Which of 13 crystals of space group P4/nmm has a density of 12.8 g/cm³, within 0.3 g/cm³? The density is calculated with LDA in GPAW, one candidate at a time.

Known mean atomic masses of the candidates:

| candidate | mean atomic mass (u) |
|---|---|
| TiAu | 122.4 |
| CaAgTeF | 73.6 |
| NaMgAs | 40.7 |
| PdRuGe | 93.4 |
| GaAu | 133.3 |
| BaAgTeF | 97.9 |
| SrO | 51.8 |
| InSb | 118.3 |
| ScInN2 | 46.9 |
| SrNiSnH | 66.5 |
| CaZnBeGe2 | 51.9 |
| ZrSiTe | 82.3 |
| SnPbTe2 | 145.3 |

For crystals of space group P4/nmm, earlier results show mean atomic mass and density mostly rising together. A higher mean atomic mass therefore points to a higher density. First calculated is GaAu: 13.2 g/cm³. Since the result lies above the target, TiAu comes next, with a lower mean atomic mass of 122.4 u. Its value is 12.6 g/cm³. The search ends here. This crystal meets the target of 12.8 g/cm³.